**Which biaxial strain in its plane gives GeBiSbTe4 (single layer) the film height we want?**

Calculations with PBE, run in GPAW, are used here to find the biaxial strain in its plane that brings the film height of GeBiSbTe4 (single layer) to 11.18 Å within 0.01 Å. Not every setting is open to calculation. Runs can be carried out at 0, +0.5, +1 and +2 % only.

To begin with, a calculation at 0 % yields 11.23 Å. With the first run at a limit of the range and its value too high, the remaining candidates all lie on one side. Trying +1 % next gives 11.13 Å. The last two points, joined by a straight line, suggest about +0.50 %. Taking the nearest setting, +0.5 %, the result is 11.18 Å. With that, the target of 11.18 Å is met within the tolerance after three runs.